We look for the pressure that gives NbB2 (P6/mmm) a lattice parameter a of 3.0920 Å, within 0.0020 Å, using PBE calculations in Quantum ESPRESSO 7.5. The available runs cover 0, 2.5, 5 and 10 GPa and nothing in between.

We start at 0 GPa and obtain 3.1075 Å. It is known that pressure usually shortens the lattice parameters. With the current value too high, the search moves to 2.5 GPa and obtains 3.0995 Å.

A linear estimate from the last two results points to about 4.8 GPa. We run the nearest available setting, 5 GPa, and get 3.0918 Å. The value meets the target of 3.0920 Å within the tolerance. The search is complete after three runs.

For reference, the runs appear below in the sequence in which they were made.

| pressure (GPa) | a (Å) |
|---|---|
| 0 | 3.1075 |
| 2.5 | 3.0995 |
| 5 | 3.0918 |